The biaxial strain in the (001) plane is varied until the calculated volume per atom of In2IBr (Cm) comes within 0.1 Å³ of 30.4 Å³. All runs use LDA in VASP. The admissible settings for a run are limited to -2, -1, 0, +1 and +2 %.

The search begins at +2 %, where the result is 31.6 Å³. At this stage the result was too high. It is known that stretching a crystal usually gives it more volume. Accordingly, the search moved to 0 %, where the calculated value was 31.0 Å³.

Drawing a straight line through the two latest results gives about −2.0 % for the target. The run is made at −2 %, the nearest available setting, and yields 30.4 Å³. This satisfies the tolerance. In total the search comprised three runs.

In order of execution, the runs were as follows.

```
strain (%)  volume per atom (Å³)
2                           31.6
0                           31.0
−2                          30.4
```